**The biaxial strain in the (0001) plane at which W4Mo (R-3m) attains a given volume per atom**

The task is to find the biaxial strain in the (0001) plane that brings the volume per atom of W4Mo (R-3m) to 15.969 Å³, within 0.030 Å³, with PBEsol calculations in the unnamed code. Runs could be performed at -1, 0, +1 and +2 % and at no other settings.

The initial run at 0 % yields 15.619 Å³. The result is too low, and because stretching a crystal usually gives it more volume, the search moves to +2 %, where the value is 15.989 Å³. This falls within the tolerance, which concludes the search.